Finding a crystal with a wanted Young's modulus among crystals that contain hafnium

This search goes through 9 crystals that contain hafnium to find one with a Young's modulus of 358.9 GPa, within 4.0 GPa. The Young's modulus is calculated with SevenNet-0 in SevenNet, one candidate at a time.

Earlier calculations give the formation energy of each candidate, listed in the table below.

| candidate | structure | formation energy (eV/atom) |
|---|---|---|
| ZrHfSi4 | C2/m | -0.619 |
| HfMnCo | Imma | -0.323 |
| HfTa2Si6 | C222 | -0.492 |
| Hf3Fe3GePb2 | P-6 | -0.075 |
| HfTiSiGe | Pm | -0.723 |
| Sr4Hf3NbO12 | P-1 | -3.248 |
| HfVW | Imma | -0.184 |
| Hf2Ti2NbC3N2 | Imm2 | -1.237 |
| Hf4TaNb3Re4 | P2/m | -0.196 |

Here a trend helps: among crystals that contain hafnium, a higher formation energy mostly goes with a lower Young's modulus, according to earlier results. This guides which candidate to try next.

First on the list is HfMnCo, which gives a Young's modulus of 106.6 GPa.

That falls short, so the next candidate is Hf2Ti2NbC3N2, with a lower formation energy of -1.237 eV/atom. Its result is 358.6 GPa.

Here we have found the crystal we wanted, after two runs.